## GeS (single layer): finding the biaxial strain in its plane that gives a chosen electron affinity

Which biaxial strain in its plane gives GeS (single layer) an electron affinity of 3.27 eV, within 0.01 eV? To find out, we ran PBE calculations in Quantum ESPRESSO at several settings. Only the settings -2.4, -1.2, 0, +1.2 and +2.4 % were available for the runs.

A first calculation at 0 % gives a value of 3.34 eV. This is too high, and a single run does not show which way to go. A second run at +2.4 % gives 3.27 eV. The result is close enough to the target of 3.27 eV, and the search stops after two runs.